The question was at which strain along [110] under uniaxial stress the uniaxial stress of Al2NiO4 (spinel) would be -3.46 GPa, with a tolerance of 0.30 GPa. It was answered by runs with rigid-ion Morse in LAMMPS. The available settings were limited to -1.5, -0.75, +0.75 and +1.5 %, and no runs were made at other values.

The first run, at +0.75 %, gave 1.68 GPa. It was known that more stretching needs more tensile stress. As the value was too high, -1.5 % was chosen next, and it gave -3.61 GPa. This met the tolerance, and the search stopped after two runs. An interpolation between the runs gave about -1.436 % as the setting for exactly -3.46 GPa.